## Matching a required Young's modulus within a set of crystals of space group Imm2

Candidates: 9 crystals of space group Imm2. Wanted: a Young's modulus of 40 GPa, allowing 10 GPa. Each is calculated in turn with PET-OMAD-S in UPET.

The candidates and their mean nearest-neighbour distances, known from earlier runs:

| candidate | mean nearest-neighbour distance (Å) |
|---|---|
| Hf4NbC3N2 | 2.24 |
| AlIn2SbAs2 | 2.60 |
| NbBiAs2I2 | 2.73 |
| Ti5Mo2C3N4 | 2.10 |
| Zr4HfCN4 | 2.26 |
| Cd2HgSe2S | 2.59 |
| BaSrLi2P2 | 2.76 |
| Hg3TeSeS | 2.64 |
| In3SbAsP | 2.64 |

For crystals of space group Imm2, a larger mean nearest-neighbour distance has mostly gone with a lower Young's modulus in earlier results. This guides the choice here.

1. Run 1: Zr4HfCN4, with a Young's modulus of 352 GPa.
2. That is above the target. Moved to a larger mean nearest-neighbour distance with NbBiAs2I2, at 2.73 Å. Result: 26 GPa.
3. Result below target. Next candidate Hg3TeSeS, whose mean nearest-neighbour distance of 2.64 Å is smaller. It gives 32 GPa.

This crystal meets the target of 40 GPa. Search ended after three runs.